Which of 12 crystals that contain zinc has a transverse speed of sound of 1.953 km/s, within 0.040 km/s? The transverse speed of sound is calculated with Stillinger-Weber in LAMMPS, one candidate at a time. The mean atomic mass is already known for every candidate, as listed below.

| candidate | mean atomic mass (u) |
|---|---|
| Zn3Te2Se (Imm2) | 88 |
| Zn3Cd2SeS4 (R3m) | 63 |
| Zn5Cd2S7 (R3m) | 55 |
| Zn2CdHgS4 (P3m1) | 72 |
| ZnHg2S3 (Imm2) | 94 |
| Zn6TeSe5 (P3m1) | 76 |
| Zn2Cd4Te5S (P1) | 104 |
| CdZnS2 (P3m1) | 60 |
| Zn12Te10SeS (P1) | 90 |
| ZnCd5Se4S2 (P3m1) | 84 |
| ZnCd3Te4 (Pm) | 114 |
| Zn6TeS5 (P3m1) | 57 |

Among crystals that contain zinc, a higher mean atomic mass mostly goes with a lower transverse speed of sound, according to earlier results. This helps us choose the next candidate.

Our first choice is ZnCd5Se4S2, which gives 2.494 km/s. This is too high, so we turn to a crystal with a higher mean atomic mass: ZnCd3Te4, with 114 u. It gives 1.868 km/s. From a straight line through the last two results we estimate a mean atomic mass of 110 u. The nearest candidate left is Zn2Cd4Te5S, with 104 u, giving 1.979 km/s. This is the crystal we were looking for, so the search ends after three runs.